This section looks for the pressure that gives GaN (wurtzite) a band gap of 2.346 eV, within 0.020 eV. All runs use LDA (VWN) in FLEUR. The structures used here come from an earlier relaxation with PBEsol. Calculations are available only at 0, 4, 8 and 12 GPa.

A first calculation at 8 GPa yields 2.216 eV. This is below the target. A second point is needed to see the trend. At 4 GPa the value is 2.089 eV. The last two runs define a straight line. It meets the target at about 12.1 GPa. The next run is at 12 GPa, the nearest available setting, and gives 2.332 eV. This is within the tolerance. The search ends here.